The task is to find the biaxial strain in the (100) plane at which Sr3CdFe2O6 (C2/m) has an in-plane stress of -1.4 GPa, within 0.3 GPa. Each trial is a PET-OMat-S calculation in UPET. Runs are available at -1.6, -0.8, +0.8 and +1.6 % only, so the answer must be sought among these settings.

At -1.6 % the calculation gives -3.1 GPa. As the current value is too low and more stretching needs more tensile stress, the search moves to +0.8 %. This gives 1.5 GPa. A straight line through the last two runs reaches the target at about -0.71 %. The nearest available setting is -0.8 %, which gives -1.4 GPa. We are within the tolerance, so the search is complete.